The shear strain between [100] and [001] at which LaCd4 (I4/mmm) has a mean nearest-neighbour distance of 2.862 Å (tolerance 0.001 Å) is determined from a series of LDA calculations with CP2K 2026.2. Calculations are available only at 0, +1.8, +3.6 and +5.4 %.

Starting at 0 %, the value obtained is 2.884 Å.

Run 1 was placed at a boundary setting and returned a value above the target. All remaining candidates lie on one side of it. The next run, at +1.8 %, returned 2.876 Å.

A straight line through the last two results puts the target near +4.9 %. At +5.4 %, the nearest setting available, the value is 2.862 Å.

This is within the tolerance of the target, and the search ends.